The goal was to identify which of 14 crystals of space group F-43m that contain gold has a lattice parameter a of 6.6847 Å to within 0.0300 Å. For this purpose, the lattice parameter a was calculated with r2SCAN in GPAW, one candidate after another.

As a guide to the search, the table below lists the mean atomic mass of each candidate, which is already known.

```
candidate  mean atomic mass (u)
InAuPdSb                    135
Li2AuSn                      82
Zn2AuGe                     100
Ag2AuGe                     121
LuYAuOs                     163
LiMgAuPd                     84
Li2InAu                      81
Li2GaAu                      70
CaAu5                       171
LuInCuAu                    138
Li2AuGe                      71
Ni2AuSn                     108
Li2AuSb                      83
InAuPdBi                    157
```

Earlier results for crystals of space group F-43m that contain gold link a higher mean atomic mass to a larger lattice parameter a in most cases, and this tendency served as a guide in choosing among them.

The first candidate, Zn2AuGe, gives a lattice parameter a of 6.4497 Å. As the value lies below the target, the search continued with Ag2AuGe, which has a higher mean atomic mass of 121 u and gives 6.5681 Å. A straight line through the last two results puts the target at a mean atomic mass of about 142 u. Of those left, LuInCuAu comes nearest (138 u), and it gives 6.7008 Å. This candidate is accordingly the crystal in question, which brought the search to an end.